We have 10 films with (11-20) faces. We want one with an ionisation energy of 4.852 eV, give or take 0.100 eV. Each candidate is calculated separately with PBEsol in SIESTA 5.4.2. The next table shows one known value per candidate. It is the mean nearest-neighbour distance, taken from earlier calculations.

| candidate | crystal structure | film | mean nearest-neighbour distance (Å) |
|---|---|---|---|
| Mg2GeSe3(11-20) | P-3m1 | 3.9 Å | 2.5541 |
| KYS2(11-20) | R-3m | 6.1 Å | 2.7517 |
| GePb2C(11-20) | R3m | 4.1 Å | 2.3659 |
| Ga2InSbAs2(11-20) | P3m1 | 4.3 Å | 2.5052 |
| BaSrI2F2(11-20) | R-3m | 6.4 Å | 2.8316 |
| MgCdS2(11-20) | P3m1 | 8.2 Å | 2.4362 |
| Ga2PN(11-20) | P3m1 | 5.3 Å | 2.0200 |
| Ga2SbAs(11-20) | R3m | 8.3 Å | 2.5159 |
| Cs2TiPCl(11-20) | P-6m2 | 4.3 Å | 2.9272 |
| RbBrO3(11-20) | R3m | 12.3 Å | 1.9505 |

The mean nearest-neighbour distance is a good guide here. For films with (11-20) faces, earlier results show that a larger mean nearest-neighbour distance mostly means a lower ionisation energy. We choose candidates with this in mind.

First we calculate RbBrO3(11-20). The result is 6.588 eV. The result is above what we want. We turn to MgCdS2(11-20), which has a larger mean nearest-neighbour distance of 2.4362 Å. Its calculation gives 6.313 eV. This result is too high. So we pick a crystal with a larger mean nearest-neighbour distance. We choose BaSrI2F2(11-20), whose mean nearest-neighbour distance is 2.8316 Å. It gives 5.075 eV. A straight line through the last two results puts the target at a mean nearest-neighbour distance of about 2.9028 Å. Of the remaining candidates, Cs2TiPCl(11-20) comes nearest (2.9272 Å), and it gives 2.127 eV. After four runs, the search has not found the crystal it was looking for. The search rule and the results so far both point to a mean nearest-neighbour distance between 2.8316 Å and 2.9272 Å. We checked the remaining candidates against this range. None of them falls inside it. For comparison, the closest result was 5.075 eV, for BaSrI2F2(11-20).